For Zn2GeSnN4 (Pc), we search for the pressure that gives a volume per atom of 12.040 Å³, within 0.030 Å³, using PET-OMat-S+D3(BJ) as implemented in UPET 0.3.1. We compute this quantity only at 0, 2.5, 5 and 7.5 GPa.

We start at 0 GPa and obtain 12.515 Å³.

The value so far is too high. Since pressure lowers the volume per atom, the next run uses 5 GPa, which gives 12.137 Å³.

This moves toward the target without reaching it. A further step to 7.5 GPa gives 11.967 Å³.

Neither 5 GPa nor 7.5 GPa yields a result within the tolerance, although the target of 12.040 Å³ lies between them. We report 7.5 GPa as the closest, with 11.967 Å³, and a straight line through both results meets the target at about 6.4 GPa.